Finding the biaxial strain in the (0001) plane that gives WTeS (P-6m2) a set volume per atom

The aim is to find the biaxial strain in the (0001) plane that gives WTeS (P-6m2) a volume per atom of 21.379 Å³, to within 0.080 Å³. We run calculations with PBE+D3(BJ) in VASP 6.6.1 to find it. Only the following settings are possible for the runs: -2.4, -1.2, 0, +1.2 and +2.4 %.

We start at 0 %. The result is 20.537 Å³. It is known that stretching a crystal usually gives it more volume. The current value is too low, so the next setting was +2.4 %. This run gave 21.332 Å³. This result is within the tolerance. The search took two runs in total.